### Which value of the biaxial strain in the (100) plane brings SiGeN2O (P2_1) to the wanted volume per atom

I wanted to find the biaxial strain in the (100) plane at which SiGeN2O (P2_1) has a volume per atom of 12.990 Å³ (tolerance 0.040 Å³), so I ran VASP 6.6.1 with PBE at several settings. I can't choose the setting freely. The runs can be done at -2, -1, 0, +1 and +2 % and at no other values.

I started at 0 % and got 13.191 Å³. The last result was too high, and since stretching a crystal usually gives it more volume, -1 % was the sensible next setting. That run gave 13.001 Å³. This is close enough to 12.990 Å³, and the search ended with that run.